## A crystal of required shear modulus, sought among crystals of space group P31m

Among 10 crystals of space group P31m, one is sought whose shear modulus lies within 3.00 GPa of 87.08 GPa. The shear modulus is obtained candidate by candidate from PBEsol calculations in the unnamed plane-wave code. The mean nearest-neighbour distance of each candidate is known from earlier calculations and is listed below.

```
candidate    mean nearest-neighbour distance (Å)
Zn6Te3Se2S                                2.4385
AlGa2In3P6                                2.4071
AlGa2In3As6                               2.5013
ScAl2Ga3As6                               2.4642
ScIn5N6                                   2.1278
Si3Ge2PbC6                                1.9331
AlGa2In3N6                                1.9686
GaIn5As6                                  2.5579
Al6AsN5                                   1.9392
MgZn2Cd3Te6                               2.7040
```

In earlier results for crystals of space group P31m, those with a larger mean nearest-neighbour distance have mostly shown a lower shear modulus. The search makes use of this.

The search begins with AlGa2In3As6, which gives 31.21 GPa.

The result falls short of the target. The next candidate is therefore ScIn5N6, whose mean nearest-neighbour distance is smaller at 2.1278 Å, and it yields 50.41 GPa.

The value lies below the target, so Si3Ge2PbC6, whose mean nearest-neighbour distance of 1.9331 Å is smaller, is calculated next, giving 142.24 GPa.

From the last two results, a linear estimate suggests a mean nearest-neighbour distance of about 2.0501 Å. The remaining candidate nearest to this is AlGa2In3N6 (1.9686 Å), giving 72.51 GPa.

With the result below the target, Al6AsN5 follows, having a mean nearest-neighbour distance of 1.9392 Å, which is smaller. Its result is 93.14 GPa.

The search ended without a match. On the results so far and the rule that guided the search, the wanted crystal should have a mean nearest-neighbour distance between 1.9392 Å and 1.9686 Å, but none of the untried candidates falls within that range. The closest result was that of Al6AsN5, at 93.14 GPa.